Of 15 sheets that contain silicon, the one whose density of states near the Fermi level equals 0.229 states/eV per atom to within 0.010 states/eV per atom is to be identified. Calculations are done singly, with rev-vdW-DF2 using VASP.

The table below lists the mean nearest-neighbour distance of the candidates, taken from previous calculations.

| candidate | form | mean nearest-neighbour distance (Å) |
|---|---|---|
| SiSnPbC | 3 layers | 2.2147 |
| SiPb3C2 | 2 layers | 2.2612 |
| CdSiS3 | single layer | 2.4307 |
| CaSiTe3 | single layer | 2.9065 |
| MnSiS3 | single layer | 2.3213 |
| Si2Pb3C3 | single layer | 2.0482 |
| Si4Ge2SnC3 | single layer | 2.0363 |
| ZnSiTe3 | 3 layers | 2.7373 |
| CdSiTe2Se | single layer | 2.7773 |
| Si3SnPbC3 | single layer | 2.0620 |
| Si2SnC3 | single layer | 1.8368 |
| MgSiS3 | turned 180°, S over S | 2.3754 |
| Zn3SiSe | 3 layers | 2.4684 |
| Si4SnPbC4 | single layer | 2.0281 |
| ZnSiS3 | single layer | 2.3112 |

The choice is guided by a trend seen in earlier results for sheets that contain silicon: where the mean nearest-neighbour distance is larger, the density of states near the Fermi level is mostly higher as well. First, Si4SnPbC4 was calculated, giving 0.178 states/eV per atom. As the value is too low, the search moved to a larger mean nearest-neighbour distance, choosing SiSnPbC (2.2147 Å). The calculation gave 0.283 states/eV per atom. A linear estimate from the last two results placed the target at a mean nearest-neighbour distance of about 2.1187 Å. The nearest candidate left was Si3SnPbC3 (2.0620 Å), which gave 0.233 states/eV per atom. Si3SnPbC3 gives 0.233 states/eV per atom, which satisfies the target of 0.229 states/eV per atom. This concludes the search, which required three runs.